### Searching over the thickness of a film with (010) faces for a wanted ionisation energy of ZnCdSe2 (Cm)

Which thickness of a film with (010) faces gives ZnCdSe2 (Cm) an ionisation energy of 5.881 eV? A result within 0.010 eV counts as a hit. Runs are made with LDA in SIESTA. The atomic positions and cells had already been relaxed with PBEsol. Settings in between cannot be run. The allowed settings are 4.1, 6.2, 8.3 and 10.3 Å.

The first setting tried is 8.3 Å. It yields 5.959 eV. Too high so far. A single run cannot show the direction. We therefore try 4.1 Å, which gives 6.110 eV. The last step went the wrong way. So the next run is at 10.3 Å, on the other side. It gives 5.879 eV. This result matches 5.881 eV within the tolerance. So the search is complete.

Every run from this section appears in the following table. The rows follow the order of the runs.

```
thickness (Å)  ionisation energy (eV)
8.3                             5.959
4.1                             6.110
10.3                            5.879
```